We search 16 crystals that contain zinc for a mean nearest-neighbour distance of 1.76 Å, allowing a deviation of 0.03 Å. The calculations, one candidate at a time, use PET-OMAD-S in UPET.

Below you find the mean atomic mass of each candidate, taken as known before the search starts.

| candidate | mean atomic mass (u) |
|---|---|
| ZrTi2Zn2Sn2 (Fmmm) | 79 |
| Zn5SeS4 (Cm) | 53 |
| MgZn2Se3 (Immm) | 65 |
| ZnCd3P8 (C222) | 54 |
| ZnCdSe2 (R-3m) | 84 |
| ZnCd3Se2S2 (Pmm2) | 78 |
| Rb2MgZnF6 (P4/mmm) | 37 |
| Zn2CdHgTe4 (P3m1) | 119 |
| ZnF2 (rutile) | 34 |
| CaZn3Se4 (Amm2) | 69 |
| Zn2Pb (P6_3/mmc) | 113 |
| Zn2PI (P3m1) | 72 |
| ZnBe3Te4 (P-43m) | 75 |
| Zn2Cd3HgTe6 (Cm) | 120 |
| MgZn3HgS5 (R3m) | 58 |
| Mg2ZnSi3N6 (P31m) | 24 |

We can guide the search with a trend seen in earlier results for crystals that contain zinc: where the mean atomic mass is higher, the mean nearest-neighbour distance is mostly larger as well.

We start with CaZn3Se4, whose mean nearest-neighbour distance comes out as 2.48 Å.

Too high. A crystal with a lower mean atomic mass should bring us closer, so we try Mg2ZnSi3N6 with 24 u, which gives 1.78 Å.

That makes this crystal the one sought, and no further candidates need to be checked.